At what biaxial strain in the (11-20) plane is the volume per atom of ZnHgSe2 (R3m) equal to 27.554 Å³, within 0.050 Å³? We answer with PBE runs in GPAW. We may compute the crystal at 0, +0.8, +1.6 and +2.4 % and at no other setting.

At 0 %, the first run gives 26.966 Å³. Because stretching a crystal usually gives it more volume, a result that is too low calls for +0.8 % next. It gives 27.202 Å³. Not far enough yet. The next run, further along at +1.6 %, gives 27.451 Å³. The last step pointed the right way but stopped short. At +2.4 %, further on, the result is 27.710 Å³. Between +1.6 % and +2.4 % the result passes 27.554 Å³, but no available setting lies within the tolerance. Best: +1.6 %, giving 27.451 Å³. A straight line through the two results gives about +1.92 % for 27.554 Å³.